Finding the biaxial strain in the (001) plane that gives Mg6Te5Se (Cmmm) its wanted band gap

For Mg6Te5Se (Cmmm), we search for the biaxial strain in the (001) plane that yields a band gap of 0.874 eV within 0.006 eV, running SCAN calculations in VASP. A prior relaxation with r2SCAN supplies the crystal structures for these calculations. Runs are available at 0, +0.8, +1.6 and +2.4 % and at no other settings.

A first run at 0 % returns 0.992 eV. With the first run at the edge of the range and its value too high, every remaining candidate lies on one side. The search turns to +1.6 % and obtains 0.931 eV. The two most recent runs define a straight line that meets the target at about +3.10 %. The run at +2.4 %, the nearest available setting, gives 0.876 eV. With this result inside the tolerance, the search concludes.